**Searching crystals that contain fluorine for a given minimum direct gap**

This search goes through 13 crystals that contain fluorine for a minimum direct gap of 2.021 eV, within 0.200 eV. PBE calculations in SIESTA 5.4.2 treat one candidate at a time. Structures had been relaxed with PBEsol before these calculations. Candidates with their known mean atomic mass:

```
candidate  structure  mean atomic mass (u)
Mg3ZnF8         Cmmm                 24.19
Ca3ZnF8         Cmmm                 28.13
GaInTl2F6      Fm-3m                 70.73
MgZnHF3         Cmcm                 24.61
NiF2          rutile                 32.23
AlTlF4        I4/mcm                 51.23
Cs2PdF6        Fm-3m                 54.03
LiAlPF        P6_3mc                 20.97
Sc4N3F3           C2                 27.88
Cs2NaInF6      Fm-3m                 51.76
ScInTl2F6      Fm-3m                 68.25
BaCdBiF       P4/nmm                119.43
NaLiB2F8        Amm2                 16.96
```

The choice is guided by earlier results for crystals that contain fluorine: where the mean atomic mass is higher, the minimum direct gap is mostly smaller.

For BaCdBiF, the first candidate, the minimum direct gap comes out as 0.274 eV.

The result falls short of the target, so a crystal with a lower mean atomic mass follows. GaInTl2F6, with 70.73 u, gives 2.108 eV.

This is the crystal that was looked for, so the search ends.